Task: among 11 crystals of space group I-4, find one with a longitudinal speed of sound of 3.71 km/s ± 0.02 km/s. Candidates are calculated one by one with LDA in GPAW. Already available for all candidates is the mean atomic mass:

\begin{tabular}{lr}
\hline
candidate & mean atomic mass (u) \\
\hline
BaW2PbO8 & 70.02 \\
Al2CdSe4 & 68.89 \\
AlInCdSe4 & 81.44 \\
Li2AlGaTe4 & 77.62 \\
LiIn2AgTe4 & 106.86 \\
ZnGaInSe4 & 80.83 \\
LiGa2CuTe4 & 90.04 \\
ZrHfGe2O8 & 45.25 \\
BPSe4 & 59.61 \\
HgAl2Se4 & 81.49 \\
WMoPb2O8 & 68.52 \\
\hline
\end{tabular}

Earlier results for crystals of space group I-4 show that those with a higher mean atomic mass mostly have a lower longitudinal speed of sound. This trend, which holds for crystals of space group I-4, was used to guide the choice. First run, HgAl2Se4: longitudinal speed of sound 3.55 km/s. To raise the value, ZnGaInSe4 is calculated (mean atomic mass 80.83 u, lower): 3.71 km/s. This result meets the target of 3.71 km/s, so the crystal sought has been found, after two runs.